Searching among crystals that contain carbon for a target density

Among 13 crystals that contain carbon, the aim is to find one with a density of 2.7 g/cm³, within 0.3 g/cm³, calculating one candidate at a time with PBEsol in VASP.

Listed below is the mean atomic mass of each candidate, which is already known.

```
candidate	mean atomic mass (u)
HfAlWC (P-6m2)	100
ErVC2 (R-3m)	61
Zr4Hf2CN5 (P3m1)	67
TiTaVC3 (Imm2)	53
Zr4C3N (R-3m)	52
Al8SiCS2N4 (Amm2)	24
NbGe2Pb2C (P3m1)	111
LaScB4C4 (P4/m)	28
Ta2NbC3 (P-6)	82
Si2Sn5C3 (Cm)	69
Sn2Se6C (C222)	80
Si8Ge3C (Cm)	38
HfTaC2 (P-3m1)	96
```

Within crystals that contain carbon, earlier results show that the density is mostly higher where the mean atomic mass is higher. This tendency guides the selection.

The first candidate is Zr4Hf2CN5, with a density of 9.4 g/cm³.

Next comes Al8SiCS2N4, chosen for its lower mean atomic mass of 24 u because the last result was too high, and it yields 2.8 g/cm³.

The tolerance is satisfied, which identifies this crystal as the one the search was looking for.